### Selecting among crystals of the Cu3Au type that contain platinum by density

This section records a search among 10 crystals of the Cu3Au type that contain platinum for one with a density of 13.125 g/cm³, with a tolerance of 0.200 g/cm³. Candidates are calculated one after another with AM05 using VASP 6.6.1.

The mean atomic mass of each candidate is already known and is listed below.

| candidate | mean atomic mass (u) |
|---|---|
| AgPt3 | 173.28 |
| ZnPt3 | 162.66 |
| MnPt3 | 160.04 |
| Co3Pt | 92.97 |
| AlPt3 | 153.06 |
| NiPt3 | 160.98 |
| ScPt3 | 157.55 |
| YPt3 | 168.54 |
| Ni3Pt | 92.79 |
| CoPt3 | 161.04 |

In earlier results for crystals of the Cu3Au type that contain platinum, a higher density was mostly found where the mean atomic mass was higher. This relation, limited to crystals of the Cu3Au type that contain platinum, is used to select candidates.

First, AgPt3 is calculated, giving a density of 18.959 g/cm³.

This is too high, so the next candidate has a lower mean atomic mass: Co3Pt, with 92.97 u. It gives 13.253 g/cm³.

The crystal sought has therefore been found, after two runs.